Here the task is to find which biaxial strain in the (001) plane gives Si5GeC4 (I-4) an in-plane stress of 3.3 GPa, within 0.3 GPa, and PBE calculations in Quantum ESPRESSO 7.5 do the work. What we have to work with is a fixed set of settings, namely -1, -0.5, +0.5 and +1 %.

Beginning at +0.5 %, the result is 1.6 GPa.

The value so far is too low, and since more stretching needs more tensile stress, the next setting to try is +1 %, which gives 3.2 GPa. That is within the tolerance of the target, so the search stops here.